At which strain along [0001] under uniaxial stress does the mean nearest-neighbour distance of YCuO2 (P6_3/mmc) reach 1.915 Å, within 0.001 Å? r2SCAN calculations in the unnamed code answer this. No setting other than -1.6, -0.8, 0, +0.8 and +1.6 % can be run.

Run one, at +0.8 %: 1.933 Å. It is known that stretching a crystal usually moves its atoms apart. The value so far is too high, so the search continues with -0.8 %, which yields 1.921 Å. A straight line through the two latest results meets the target near -1.60 %, so the next run uses -1.6 % and gives 1.915 Å. The result lies close enough to 1.915 Å, within the tolerance, and the search is complete.